## A search of point defects in crystals that contain zinc for a given maximum gap near the Fermi level

Among 12 point defects in crystals that contain zinc, one with a maximum gap near the Fermi level of 1.38 eV, within 0.10 eV, is sought. Calculations use r2SCAN in the unnamed code, one candidate per run.

The table lists the distance to the site's neighbours of every candidate, taken from earlier calculations.

```
candidate     crystal structure                                                              defect  mean distance to neighbours (Å)
ZnSiP2                    I-42d                                          Sn-doped, cell of 32 atoms                           2.4732
Zn4BeTe2Se3                Imm2                                          Ga-doped, cell of 30 atoms                           2.6510
MgZnCd2TeS3                  Pm                                          In-doped, cell of 32 atoms                           2.6890
ZnCdSi2As4                  I-4                                          Hg-doped, cell of 64 atoms                           2.6313
BaZn2O3                    Immm                                                              25% In                           2.2021
Mg2ZnCdO4                  Amm2                                          In-doped, cell of 32 atoms                           2.0771
MgZnSiO4                   Imma                                           B-doped, cell of 56 atoms                           1.8534
ScZnAlO4                    R3m  Cu-doped, −3% biaxial strain in the (0001) plane, cell of 28 atoms                           1.9530
Zn3Cd2Se4S                  R3m                                          Ga-doped, cell of 40 atoms                           2.4294
Ba3ZnN2O                 P4/mmm                                          Ge-doped, cell of 28 atoms                           2.2040
ZnAlGaO4                   Imma                                          Li-doped, cell of 28 atoms                           1.9680
Mg2Zn2Hg3Te7                 Cm                                          In-doped, cell of 28 atoms                           2.8969
```

Earlier results for point defects in crystals that contain zinc show that those with a larger distance to the site's neighbours mostly have a smaller maximum gap near the Fermi level. This guides the choice of the next candidate.

The search starts with Li-doped ZnAlGaO4: maximum gap near the Fermi level is 4.21 eV.

In-doped Mg2Zn2Hg3Te7 follows, chosen for its larger distance to the site's neighbours of 2.8969 Å. Result: 0.69 eV.

From a straight line through the last two points, the target lies at a distance to the site's neighbours of roughly 2.7148 Å. In-doped MgZnCd2TeS3, with 2.6890 Å, comes closest and gives 1.37 eV.

This is close enough to 1.38 eV. The crystal sought has been found after three runs.